The task is to find, among 9 crystals that contain indium, a crystal whose Debye temperature is 85 K to within 20 K. Each candidate is calculated separately using MACE with MACE-MPA-0. For every candidate I already have the mean atomic mass, given in this table.

| candidate | structure | mean atomic mass (u) |
|---|---|---|
| Sc2Ga5InN8 | P-42m | 41.6 |
| La3InN | Pm-3m | 109.1 |
| In3Au | Immm | 135.4 |
| In2Ru | Fddd | 110.2 |
| Al2InCuO4 | P-6m2 | 37.0 |
| GaIn10Sn | C2 | 111.4 |
| YIn4N5 | C2/m | 61.8 |
| YScIn2O6 | P-3m1 | 45.9 |
| AlGa3InAs4N | Cm | 66.5 |

To choose the next candidate, I relied on earlier results for crystals that contain indium: in these, a higher mean atomic mass mostly comes with a lower Debye temperature.

1. First I calculated AlGa3InAs4N, and the Debye temperature is 295 K.
2. The value is above the target. I therefore chose In2Ru, with its higher mean atomic mass of 110.2 u, and got 245 K.
3. Since the result is too high, I moved to In3Au, whose mean atomic mass is higher at 135.4 u. The result is 91 K.

With this result, I have found the crystal I was looking for, after three runs.